Target: a maximum zone-centre phonon frequency without LO shift of 948 cm⁻¹ for Sc2Ge2O7 (C2/m), tolerance 1 cm⁻¹. Variable: biaxial strain in the (100) plane. Calculations: MACE-MPA-0+D3(BJ) in MACE 0.3.16. Only the settings -1.5, -0.75, 0, +0.75 and +1.5 % can be run.

Starting at +1.5 %, the calculation gives 932 cm⁻¹. The extreme setting used first gave a value below the target, so the search continues on one side only, with +0.75 %. The result is 938 cm⁻¹. By a linear estimate, the target lies at about -0.50 %. Running at the nearest available setting, -0.75 %, gives 948 cm⁻¹. The result meets the target of 948 cm⁻¹ within tolerance. The search ends after three runs.